Tuning the density of Au (fcc) by biaxial strain in the (111) plane

Task: find the biaxial strain in the (111) plane at which the density of Au (fcc) reaches 18.87 g/cm³, within 0.02 g/cm³. Calculations with PBEsol in GPAW 26.7.0 answer this. Runs are possible only at -1.5, -0.75, 0, +0.75 and +1.5 %.

A first calculation at 0 % returns 18.93 g/cm³.

Because stretching a crystal usually lowers its density, a value that is too high calls for a move toward +0.75 %. There the result is 18.86 g/cm³.

That is within the tolerance of the target, so the search ends.

For exactly 18.87 g/cm³, interpolation between runs gives about +0.643 %.